Calculations with PET-OMat-S in UPET determine the strain along [100] under uniaxial stress at which the volume per atom of Ge6SnTe6Se (Cm) comes to 29.3 Å³, within 0.1 Å³. The choice of setting is restricted to 0, +1.5, +3 and +4.5 %.

The first run, at 0 %, gives 28.5 Å³. With the value too low and given that stretching a crystal usually gives it more volume, the next run uses +3 %. It gives 29.0 Å³. A straight line through the last two runs reaches the target at about +4.8 %. The nearest available setting, +4.5 %, gives 29.3 Å³. This meets the target within the tolerance, and no further runs are needed.

The following table collects each run described, in chronological order.

| strain (%) | volume per atom (Å³) |
|---|---|
| 0 | 28.5 |
| 3 | 29.0 |
| 4.5 | 29.3 |